## Worked example: which biaxial strain in the (001) plane yields the wanted minimum direct gap for ZrHf2SiO8 (I-4m2)

Problem: at which biaxial strain in the (001) plane does the minimum direct gap of ZrHf2SiO8 (I-4m2) reach 4.20 eV, within 0.01 eV? We answer this with calculations using vdW-DF-cx in VASP 6.6.1. The geometries used here come from an earlier relaxation with PBEsol. The allowed settings are -1.5, -0.75, 0, +0.75 and +1.5 %, and no others.

At 0 %, the calculation gives 4.30 eV.

That is too high. A single point does not show the trend. A run at -0.75 % gives 4.27 eV.

We keep going in the same direction, to -1.5 %. The value there is 4.20 eV.

That is close enough to 4.20 eV. No further run is needed.